The volume per atom of crystals that contain arsenic and the search for a wanted value

Among 12 crystals that contain arsenic, the task is to identify a crystal whose volume per atom equals 22.413 Å³ within 0.800 Å³. Each candidate in turn is calculated with PET-OMat-S in UPET 0.3.1. For all candidates the mean atomic mass is available in advance, as shown below.

```
candidate     structure  mean atomic mass (u)
Al6AsP2N3          P31m                 28.40
Al3Ga2Sb3As2        R3m                 73.55
V3Si4As2           C222                 46.11
AlGaIn2As4           Pm                 78.25
ZnCdSn2As2P2         P1                 78.38
AlGa3Sb2As2          P1                 78.69
Cs2KAsI6          Fm-3m                114.12
Li2TaAsO6           R-3                 36.57
In8As5P3           Amm2                 86.63
Ta2As3P              Cm                102.94
Ga2In3Sb4As        Imm2                104.59
Al2In4As3P3        Pmm2                 69.24
```

The choice was guided by a trend seen in earlier results for crystals that contain arsenic, namely that a higher mean atomic mass mostly comes with a larger volume per atom.

The first candidate is In8As5P3, and its volume per atom comes out as 28.409 Å³.

As this is above the target, the next candidate is Al3Ga2Sb3As2, whose mean atomic mass of 73.55 u is lower. Its calculation yields 27.529 Å³.

The value exceeds the target, and the search therefore moves to a lower mean atomic mass. For Al2In4As3P3, with a mean atomic mass of 69.24 u, the result is 25.843 Å³.

With the result too high, V3Si4As2 is chosen next for its lower mean atomic mass of 46.11 u. It gives 13.488 Å³.

The search therefore ends here. Following the guiding rule and the values computed so far, a mean atomic mass between 46.11 u and 69.24 u would be expected for the crystal sought, although no untried candidate falls between these two values. The nearest result, against a target of 22.413 Å³, was 25.843 Å³ for Al2In4As3P3.